# Matching a target formation energy within crystals that contain hafnium

The target is a formation energy of -2.2200 eV/atom, within 0.1000 eV/atom, among 11 crystals that contain hafnium. We evaluate the candidates singly with PBEsol in GPAW 26.7.0.

We start from the mean atomic mass, which the table gives for each candidate.

<table>
<tr><th>candidate</th><th>mean atomic mass (u)</th></tr>
<tr><td>ZrHfTi2Si8 (Cm)</td><td>49.2</td></tr>
<tr><td>Hf4NiP (P4/mcc)</td><td>133.9</td></tr>
<tr><td>Hf3InN4 (Pm-3m)</td><td>88.3</td></tr>
<tr><td>BaHfFe2O6 (R3)</td><td>52.4</td></tr>
<tr><td>Ca2ZrHfO6 (P4/mmm)</td><td>44.6</td></tr>
<tr><td>Hf3Si2Ge2SnO16 (Pmm2)</td><td>46.3</td></tr>
<tr><td>SrCa3Hf2Sn2O12 (P-4)</td><td>49.7</td></tr>
<tr><td>CaHfCu7Hg3 (Pm)</td><td>105.4</td></tr>
<tr><td>CaHf4O8 (R-3m)</td><td>67.8</td></tr>
<tr><td>Y4HfTi2SnO14 (C2/m)</td><td>44.2</td></tr>
<tr><td>ZrHfO4 (Pmc2_1)</td><td>55.6</td></tr>
</table>

Earlier results for crystals that contain hafnium show that those with a higher mean atomic mass mostly have a higher formation energy. This guides the choice of candidates.

The search starts with CaHfCu7Hg3 and yields -0.0386 eV/atom.

Too high. The next candidate, BaHfFe2O6, has a lower mean atomic mass (52.4 u) and yields -2.2123 eV/atom.

This crystal is the one the search looks for, so it ends here.